The aim is to find the thickness of a film with (001) faces that gives InP (rock salt) a work function of 4.718 eV, within 0.001 eV. This is worked out with a series of calculations using r2SCAN in the unnamed code. Results can be obtained for 8.2, 10.9, 13.6 and 16.4 Å and nothing in between.

The search opens at 16.4 Å, with a result of 4.715 eV.

The opening run sat at one end of the range of settings, and its value was too low. With only one direction left to explore, we move to 13.6 Å, which produces 4.718 eV.

This meets the target of 4.718 eV within the tolerance, so no further runs are needed. In all, the search took two runs.